One at a time, candidates from 15 crystals of two elements are calculated with AM05 in SIESTA, until one shows a density of 6.322 g/cm³ within 0.500 g/cm³. Already available for all candidates is the mean atomic mass, listed here:

\begin{tabular}{lrr}
\hline
candidate & structure & mean atomic mass (u) \\
\hline
SnC & P6\_3mc & 65 \\
AlN & zinc blende & 20 \\
CoAu & R-3m & 128 \\
SrTl & CsCl type & 146 \\
NiMo3 & P2/m & 87 \\
InNi3 & I4/mmm & 73 \\
Sc2Se3 & R-3c & 65 \\
Si2Ge & Fddd & 43 \\
TiO & Pm-3m & 32 \\
Li2Sn5 & P4/mbm & 87 \\
TiC & rock salt & 30 \\
Ni2W3 & Immm & 134 \\
CdSe & NiAs type & 96 \\
Nb2S5 & Pmmn & 49 \\
LiGa & Fd-3m & 38 \\
\hline
\end{tabular}

Among crystals of two elements, a higher mean atomic mass has mostly gone with a higher density in earlier results, and the search uses this as a guide.

1. First, Ni2W3 is calculated. Its density is 16.326 g/cm³.
2. That is too high, so a crystal with a lower mean atomic mass comes next: LiGa, whose mean atomic mass is 38 u. It gives 4.299 g/cm³.
3. A linear estimate places the target at a mean atomic mass of about 54 u. The nearest candidate still available is Nb2S5, with 49 u, and its result is 2.961 g/cm³.
4. The result for Nb2S5 does not follow the rule of thumb and lies further from the target. Other factors besides the mean atomic mass play a part, and the search goes on. To bring the value up, a crystal with a higher mean atomic mass is chosen: NiMo3, at 87 u. It gives 10.122 g/cm³.
5. Since the value is too high, the search turns to a lower mean atomic mass, choosing SnC (65 u). It gives 6.670 g/cm³.

With this result the target is met, and the search among the crystals is complete.